For Na4B2O5 (C2/c), the question is at which share of Na replaced by Li the formation energy reaches −2.29 eV/atom, within 0.01 eV/atom. Calculations with MACE-MPA-0 in MACE answer it one run at a time. It helps to keep in mind that the calculations cover just 0, 12.5, 50, 87.5 and 100 %, and nothing beyond these settings.

The first run, at 0 %, gives −2.21 eV/atom. The first run already used a setting at one end of the available range, and its result came out too high. That leaves only settings on one side to try, so the next run uses 12.5 %. It gives −2.22 eV/atom.

A straight line through the last two runs reaches the target at about 100 %. The nearest available setting is 100 %, which gives −2.40 eV/atom. Drawing a straight line through the two most recent results points to about 47 %. We take the closest setting, 50 %, and get −2.29 eV/atom. This result is within the tolerance, which brings the search to an end.